The aim is to identify the pressure for which the volume per atom of Ge5Te4S (I4/mmm) equals 24.93 Å³ to within 0.09 Å³. This is addressed by calculations with VASP at the PBE level. Runs can be carried out at 0, 1, 2 and 4 GPa and at no other settings.

The first calculation, at 0 GPa, gives 25.96 Å³.

It is known that pressure lowers the volume per atom. With the value so far too high, 2 GPa was therefore calculated next, giving 24.99 Å³. The target value, 24.93 Å³, is thus reached within the tolerance, and the search was stopped.